## In-plane stress of Ba2TiSnO6 (P4/mmm) as a function of biaxial strain in the (110) plane

Aim: find the biaxial strain in the (110) plane at which Ba2TiSnO6 (P4/mmm) has an in-plane stress of 4.993 GPa, within 1.000 GPa. Method: PBEsol, run in VASP. No setting other than -3, -1.5, +1.5 and +3 % can be run.

The first run, at +3 %, gives 8.328 GPa.

So far the result is too high. It is known that more stretching needs more tensile stress. The search therefore moves to -1.5 %, which gives -5.285 GPa.

Drawing a straight line through the last two results puts the target near +1.9 %. At +1.5 %, the nearest available, the value is 4.492 GPa.

That is within the tolerance, so the search ends here.